### Finding the pressure that gives HgH4C3I2N (P-1) a target volume per atom

At which pressure does the volume per atom of HgH4C3I2N (P-1) reach 12.779 Å³, within 0.200 Å³? Calculations with PET-OMat-S+D3(BJ) in UPET 0.3.1 answer this. Calculations are available only at the following settings: 0, 2, 4 and 8 GPa.

The search begins at 4 GPa, with a result of 14.181 Å³. The value so far is too high. Since pressure lowers the volume per atom, the next run moves to 8 GPa, which gives 12.890 Å³. That falls within the tolerance, which ends the search. It took two runs in total.